# Which biaxial strain in its plane gives PtSnSe2S2 (single layer) the band gap we want?

Using PBE in GPAW, I look for the biaxial strain in its plane at which the band gap of PtSnSe2S2 (single layer) equals 0.90 eV, within 0.01 eV. Keep in mind that the calculations cover just 0, +0.8, +1.6 and +2.4 %. Values in between were not computed.

I begin with +1.6 %, which yields 0.85 eV.

Since the result is too low and one run shows no direction, I add a run at +2.4 %. It gives 0.89 eV.

Close enough: the search finishes here, after two runs in total.